The question here is at which pressure the maximum atomic spin moment of BiFeO3 (R3c) reaches 3.650 μB, to within 0.005 μB. We answer it with PBE calculations in GPAW 26.7.0. Keep in mind that the search is limited to the settings 0, 2.5, 5, 7.5 and 10 GPa, because runs can only be carried out at these.

The first run, at 0 GPa, gives 3.696 μB.

With the starting setting at one extreme and its result too high, the remaining options all lay in one direction. Following that direction, 5 GPa was run next and gave 3.652 μB.

This meets the target within the tolerance, and the search stops here. All together, two runs were made.